Search of crystals that contain arsenic by band gap

The candidates are 9 crystals that contain arsenic. The goal is a band gap of 2.198 eV, within 0.060 eV. We calculate the band gap of one candidate after another, with B3LYP in VASP. The crystal structures were relaxed beforehand with a different method, PBE. The table below gives the known mean atomic mass of each candidate.

| candidate | structure | mean atomic mass (u) |
|---|---|---|
| Ga3SbAsP | Imm2 | 73 |
| CsAsH2O4 | P2_1/m | 34 |
| Al3BAs4 | Pm | 49 |
| In8Sb3As3P2 | P3m1 | 98 |
| AlGa3SbAs2P | Pm | 67 |
| Ga3InAs4 | P-43m | 78 |
| GaAl3As4 | Pm | 56 |
| Ga5In3SbAsP6 | Cm | 67 |
| Al3InAs4 | Pm | 62 |

We choose by mean atomic mass. For crystals that contain arsenic, a higher mean atomic mass has mostly gone with a smaller band gap.

1. The first candidate is In8Sb3As3P2. Its band gap comes out as 0.351 eV.
2. Below the target. The next candidate, Ga3SbAsP, has a lower mean atomic mass of 73 u. It gives 1.106 eV.
3. A straight line through the last two results puts the target at a mean atomic mass of about 37 u. Of those left, CsAsH2O4 comes nearest, with 34 u. It gives 5.853 eV.
4. Draw a straight line through the last two results. It meets the target at a mean atomic mass of about 64 u. So we try Al3InAs4, whose mean atomic mass is 62 u. It gives 2.227 eV.

This crystal matches the target. The search ends.